Picking one of the crystals that contain nitrogen by its longitudinal speed of sound

The task is to find, among 8 crystals that contain nitrogen, a crystal with a longitudinal speed of sound of 7.9 km/s give or take 0.2 km/s. We work through the candidates one by one, using PET-OMAD-S in UPET.

Here are the values of volume per atom for the candidates, known from earlier calculations.

```
candidate   structure  volume per atom (Å³)
GaN          P4_2/mnm                 11.91
Sr2BrN           R-3m                 23.74
TaNbCN         P4/mmm                 10.72
AlGa7As6N2         R3                 17.94
Zr3HfCN3        Pm-3m                 11.90
Hf2Ti5N7         Immm                  9.94
AlB2N3         Cmc2_1                  7.17
ScAlN2         P4/mmm                  9.91
```

Among crystals that contain nitrogen, a larger volume per atom usually goes with a lower longitudinal speed of sound, according to earlier results. This helps us decide which candidate to try next.

Starting with Zr3HfCN3, we find a longitudinal speed of sound of 7.0 km/s.

We are too low, which points to a crystal with a smaller volume per atom. With 9.94 Å³, Hf2Ti5N7 fits, and it gives 7.4 km/s.

Joining the last two results with a straight line points to a volume per atom of about 7.49 Å³. Among the remaining crystals, AlB2N3 is closest with 7.17 Å³. It yields 12.6 km/s.

A linear estimate from the last two results suggests a volume per atom of roughly 9.67 Å³. ScAlN2, with 9.91 Å³, is the nearest candidate left, and its result is 10.2 km/s.

At this point the search has run out of candidates. Based on what we have computed and on the rule we followed, a crystal with a volume per atom between 9.91 Å³ and 9.94 Å³ is what we need, yet no untried candidate has one. Of everything computed in four runs, Hf2Ti5N7 came closest with 7.4 km/s.